The task is to find which of 9 crystals of three elements has a mean nearest-neighbour distance of 2.19 Å, within 0.04 Å. The mean nearest-neighbour distance is calculated for one candidate at a time, with PBE+D3(BJ) in VASP.

For all candidates, the mean atomic mass is known in advance. The values follow.

<table>
<tr><th>candidate</th><th>structure</th><th>mean atomic mass (u)</th></tr>
<tr><td>CaHg2Sb2</td><td>I4/mmm</td><td>137</td></tr>
<tr><td>VSbTe4</td><td>P-6m2</td><td>114</td></tr>
<tr><td>WAsI</td><td>P-6m2</td><td>129</td></tr>
<tr><td>HgPbO2</td><td>Pmma</td><td>110</td></tr>
<tr><td>MgHgSe10</td><td>C2/m</td><td>85</td></tr>
<tr><td>CdSiN2</td><td>P-6m2</td><td>42</td></tr>
<tr><td>Ti2Sn3Se10</td><td>C2/m</td><td>83</td></tr>
<tr><td>Ti2GeO2</td><td>I-4m2</td><td>40</td></tr>
<tr><td>ZnSn5O6</td><td>P4mm</td><td>63</td></tr>
</table>

Earlier results for crystals of three elements show a trend. Those with a higher mean atomic mass mostly have a larger mean nearest-neighbour distance. This guides the choice. The rule applies only to crystals of three elements.

A first calculation for MgHgSe10 gives 2.46 Å. The result is above the target. So a crystal with a lower mean atomic mass comes next: ZnSn5O6, at 63 u. It yields 2.19 Å. The match is found. The search ends here, after two runs.